Setting the maximum zone-centre phonon frequency without LO shift of SrLi2GeS4 (I-42m) by variation of biaxial strain in the (001) plane

For SrLi2GeS4 (I-42m), the biaxial strain in the (001) plane is sought at which the maximum zone-centre phonon frequency without LO shift equals 428.55 cm⁻¹ to within 2.00 cm⁻¹. The maximum zone-centre phonon frequency without LO shift is calculated with LDA using VASP. The accessible settings are limited to -1.6, -0.8, 0, +0.8 and +1.6 %, and the answer is therefore confined to these values.

The initial run at 0 % returned 402.45 cm⁻¹. The value falls short of the target, and one run alone does not indicate the direction. A second run at +1.6 % gave 388.61 cm⁻¹. The result moved away from the target, so the setting was changed in the opposite direction, to -0.8 %. It gave 415.73 cm⁻¹. A linear estimate from the last two results places the target near -1.93 %. The run at -1.6 %, the closest setting available, gave 429.15 cm⁻¹. The result at -1.6 %, 429.15 cm⁻¹, falls within the tolerance. The target of 428.55 cm⁻¹ was thus met after four runs.